We want to find the pressure at which BaCaZrHfO6 (Pmmm) has a band gap of 3.48 eV, give or take 0.01 eV. To find it, we run PBEsol in Quantum ESPRESSO. The set of possible runs is limited to 0, 3, 6 and 9 GPa.

The first run, at 0 GPa, gives 3.40 eV. So the opening run was at the edge of the range, and it gave too low a value. There is no room to go further out, which means every remaining candidate is on one side. We take 3 GPa next and get 3.43 eV.

A straight line through the last two results hits the target at roughly 8.0 GPa. The nearest setting to that is 9 GPa, which gives 3.48 eV. This is close enough to the target of 3.48 eV, and we can stop.